The aim is a lattice parameter b of 3.0203 Å for CoB (Pnma), with a tolerance of 0.0020 Å. The required pressure is located by a series of PET-MAD-S 1.6 calculations in UPET. The settings considered here are restricted to 0, 2.5, 5 and 10 GPa.

The search is begun at 0 GPa, where 3.0294 Å is found. It is known that pressure usually shortens the lattice parameters. With the current value too high, the calculation was therefore repeated at 5 GPa, which yielded 3.0124 Å.

From a straight line through the two most recent results, the target is expected at about 2.7 GPa. The run is made at 2.5 GPa, the nearest available setting, and gives 3.0208 Å. With this value, the target of 3.0203 Å is met within the tolerance, so the search was ended after three runs.

For reference, the runs discussed above are collected in the table below in the sequence in which they were carried out.

```json
[
  {"pressure (GPa)": 0, "b (Å)": 3.0294},
  {"pressure (GPa)": 5, "b (Å)": 3.0124},
  {"pressure (GPa)": 2.5, "b (Å)": 3.0208}
]
```